Our aim is to find the biaxial strain in the (001) plane at which FeS2 (Pnnm) has a volume per atom of 13.38 Å³, within 0.04 Å³. To this end we carry out a series of PBE calculations in VASP 6.6.1. The only settings at which we can run the calculation are -2, -1, 0, +1 and +2 %.

Our first run is made at 0 % and returns 13.56 Å³. We know that stretching a crystal usually gives it more volume. With the current value too high, this points us toward −1 %, and the run there gives 13.36 Å³.

That falls within the tolerance, so no further runs are needed, and the search is complete after two runs. If we interpolate between the runs, the value of exactly 13.38 Å³ corresponds to about −0.90 %.